Searching crystals of space group R-3m that contain iodine for a crystal with the formation energy I need

Here 9 crystals of space group R-3m that contain iodine are screened for a formation energy of -1.44 eV/atom, with a tolerance of 0.06 eV/atom, by calculating one candidate after the other with PET-OMat-S in UPET 0.3.1.

For each candidate, the mean nearest-neighbour distance is known from previous calculations and is shown below.

<table>
<tr><th>candidate</th><th>mean nearest-neighbour distance (Å)</th></tr>
<tr><td>Ba2PI</td><td>3.3510</td></tr>
<tr><td>Ca2PI</td><td>2.9958</td></tr>
<tr><td>Na3CuI4</td><td>3.1189</td></tr>
<tr><td>Cs4NbBiI12</td><td>3.1726</td></tr>
<tr><td>Cu2PI</td><td>2.5317</td></tr>
<tr><td>Fe2PI</td><td>2.4080</td></tr>
<tr><td>Na3LiI4</td><td>3.1846</td></tr>
<tr><td>CuAu3I4</td><td>2.9405</td></tr>
<tr><td>CuAg3I4</td><td>2.9967</td></tr>
</table>

In earlier results for crystals of space group R-3m that contain iodine, those with a larger mean nearest-neighbour distance have mostly had a lower formation energy, and this guides the choice here.

The first candidate is CuAu3I4, and its formation energy comes out at 0.04 eV/atom. That is too high, so the next candidate should have a mean nearest-neighbour distance that is larger: Ba2PI, with 3.3510 Å. It gives -1.50 eV/atom. This crystal fits the requirement, so no further candidates need to be checked.